Finding the thickness of a film with (10-10) faces that gives InSb (wurtzite) a target electron affinity

Target: an electron affinity of 4.25 eV for InSb (wurtzite), to within 0.02 eV, by varying the thickness of a film with (10-10) faces. Calculations were done with LDA in PySCF. Calculations can only be run at the following settings: 3.9, 7.9, 11.8 and 15.7 Å.

Starting at 11.8 Å, we obtain 4.09 eV. Too low, but a single run gives no direction, so we added a run at 15.7 Å. It gives 4.24 eV. That is within the tolerance of the target, so the search stops here.